### Which of the crystals of space group Cm has the required minimum optical phonon frequency

The task is to find a crystal with a minimum optical phonon frequency of 95.4 cm⁻¹, within 2.0 cm⁻¹, among 11 crystals of space group Cm. The minimum optical phonon frequency of each candidate is computed separately with PBEsol in the unnamed code. For all candidates, the mean atomic mass is available beforehand:

| candidate | mean atomic mass (u) |
|---|---|
| ZnInCuSe3 | 80.1 |
| ZnAlCuSe3 | 65.5 |
| Si7Ge4Sn | 50.5 |
| ZrHfTi2O8 | 41.1 |
| ZnGaCuSe3 | 72.6 |
| CaMg3Se4 | 53.6 |
| Ti3VO8 | 26.9 |
| In6SbAsP4 | 84.1 |
| MgZn2Te3 | 89.6 |
| Ga6SbAsP4 | 61.6 |
| In4SbAs2P | 95.2 |

The choice is guided by a trend seen in earlier results for crystals of space group Cm: a higher mean atomic mass mostly comes with a lower minimum optical phonon frequency. Start with In6SbAsP4. The result is 44.2 cm⁻¹. The result is below target, so a lower mean atomic mass is called for. ZrHfTi2O8 has 41.1 u and comes out at 94.4 cm⁻¹. The result meets the target of 95.4 cm⁻¹, so this is the crystal that was looked for.